**Finding the biaxial strain in the (001) plane that gives BaCaF4 (P4/mmm) a chosen volume per atom**

This section searches for the biaxial strain in the (001) plane that gives BaCaF4 (P4/mmm) a volume per atom of 17.6 Å³, within 0.1 Å³, using PBE in GPAW. Runs are limited to 0, +1, +2 and +3 %, and no other setting can be chosen.

The search begins with a run at 0 %, which gives 17.2 Å³. The next run uses +1 %. It was chosen because the value so far is too low and because stretching a crystal usually gives it more volume. The result is 17.4 Å³.

Drawing a straight line through the last two results, we expect the target near +2.0 %. We run the closest available setting, +2 %, and get 17.6 Å³. With that, the target is reached within the tolerance and the workflow stops.